For Zn2SeS (P-4m2), the biaxial strain in the (001) plane is varied until the density comes to 4.777 g/cm³ within 0.005 g/cm³, with each run calculated by Stillinger-Weber in LAMMPS. For now, the runs are limited to the settings -2.4, -1.6, -0.8 and 0 %.

Starting at 0 %, the calculation gives 4.673 g/cm³.

So far the result is too low. It is known that stretching a crystal usually lowers its density. Following this, the search moves to -1.6 % and obtains 4.742 g/cm³.

Using a straight line through the two latest results gives about -2.41 %, and the run at -2.4 %, the nearest setting, gives 4.776 g/cm³.

Here the result falls within the tolerance around the target 4.777 g/cm³, and the search ends.